**Picking out a crystal with the right degree of spin polarisation near the Fermi level from crystals of space group P4/mmm that contain palladium**

Our goal is a crystal with a degree of spin polarisation near the Fermi level of 64.80 %, within 1.00 %, chosen from 9 crystals of space group P4/mmm that contain palladium. The calculations use r2SCAN in VASP 6.6.1, and we run them for one candidate at a time. For each candidate, the volume per atom is already known from earlier calculations. The table that follows lists them.

| candidate | volume per atom (Å³) |
|---|---|
| CoNi6Pd | 11.195 |
| ZnNiPd2 | 13.400 |
| CoPd | 13.154 |
| FePd3 | 14.375 |
| Mn2Pd5Pt | 14.907 |
| MnFePd6 | 14.625 |
| FeNi6Pd | 11.299 |
| NiPd | 12.937 |
| MnFe2PdPt2 | 14.220 |

Among crystals of space group P4/mmm that contain palladium, a larger volume per atom mostly goes together with a lower degree of spin polarisation near the Fermi level, as earlier results show. This gives us a useful hint for choosing the next candidate.

The first candidate is FeNi6Pd. Its degree of spin polarisation near the Fermi level comes out as 67.45 %. The result is above the target. Moving to a larger volume per atom leads to NiPd, whose volume per atom is 12.937 Å³. The calculation gives 79.29 %. The result for NiPd does not follow the rule of thumb and moves away from the target. So we should not rely on the volume per atom alone. The search continues. Since the value exceeds the target, the next candidate should have a larger volume per atom. The calculation for MnFe2PdPt2, whose volume per atom is 14.220 Å³, gives 54.22 %. From a straight line through the two most recent results, we aim for a volume per atom of about 13.679 Å³. The nearest candidate left is ZnNiPd2, at 13.400 Å³, and the calculation gives 65.16 %. This matches the target of 64.80 %, so this crystal is the one we were looking for. The search took four runs.